Our task is to find, among 14 crystals that contain scandium, a crystal with a maximum zone-centre phonon frequency without LO shift of 736.82 cm⁻¹, within 8.00 cm⁻¹. Each candidate gets its own PET-MAD-S 1.6+D3(BJ) calculation in UPET 0.3.1.

Earlier calculations already give the mean nearest-neighbour distance of each candidate, so we list them here.

```json
[
  {"candidate": "YSc2Ga2N5 (Imm2)", "mean nearest-neighbour distance (Å)": 2.1691},
  {"candidate": "Sc2Al2InN5 (R-3m)", "mean nearest-neighbour distance (Å)": 2.1387},
  {"candidate": "LuScInN3 (Imm2)", "mean nearest-neighbour distance (Å)": 2.2797},
  {"candidate": "Sc4AlN5 (I4/mmm)", "mean nearest-neighbour distance (Å)": 2.1217},
  {"candidate": "ScInN2 (R-3m)", "mean nearest-neighbour distance (Å)": 2.2604},
  {"candidate": "ScBiTe2Se (R3m)", "mean nearest-neighbour distance (Å)": 2.8964},
  {"candidate": "YSc5N6 (C2/m)", "mean nearest-neighbour distance (Å)": 2.2310},
  {"candidate": "Y3Sc2InN6 (Pm)", "mean nearest-neighbour distance (Å)": 2.2986},
  {"candidate": "ScAl2InN4 (I-4m2)", "mean nearest-neighbour distance (Å)": 2.0260},
  {"candidate": "YSc2AlN4 (P2/m)", "mean nearest-neighbour distance (Å)": 2.1994},
  {"candidate": "ScZnGaO4 (R3m)", "mean nearest-neighbour distance (Å)": 1.9598},
  {"candidate": "ScAlN2 (R-3m)", "mean nearest-neighbour distance (Å)": 2.0969},
  {"candidate": "ScAl2InN4 (R-3m)", "mean nearest-neighbour distance (Å)": 2.1132},
  {"candidate": "ScGaN2 (R-3m)", "mean nearest-neighbour distance (Å)": 2.1546}
]
```

If we look at earlier results for crystals that contain scandium, a larger mean nearest-neighbour distance mostly comes with a lower maximum zone-centre phonon frequency without LO shift. We choose the next candidate with that in mind.

We begin with ScBiTe2Se and get 240.77 cm⁻¹.

Since we're below the target, we try ScAl2InN4 (R-3m), with its smaller mean nearest-neighbour distance of 2.1132 Å. It gives 756.93 cm⁻¹.

Fitting a straight line to the last two results, we land at a mean nearest-neighbour distance of roughly 2.1437 Å. Among those left, Sc2Al2InN5 is closest with 2.1387 Å, and it gives 736.63 cm⁻¹.

Here we find it: this is the crystal we are after.